# Which biaxial strain in the (001) plane yields the wanted density for FeHO2 (Pnma)

Task: find the biaxial strain in the (001) plane at which the density of FeHO2 (Pnma) reaches 4.153 g/cm³, within 0.008 g/cm³. Calculations with PBE in VASP answer this. Runs are possible only at -0.75, 0, +0.75 and +1.5 %.

A first calculation at 0 % returns 4.255 g/cm³.

Current value: too high. It is known that stretching a crystal usually lowers its density. Accordingly, +0.75 % comes next and gives 4.211 g/cm³.

The last two results, joined by a straight line, point to about +1.74 %. At +1.5 %, the closest setting, the value is 4.148 g/cm³.

This lies within the tolerance. Done in three runs.

Listed here in chronological order are all the runs just described.

```
strain (%),density (g/cm³)
0,4.255
0.75,4.211
1.5,4.148
```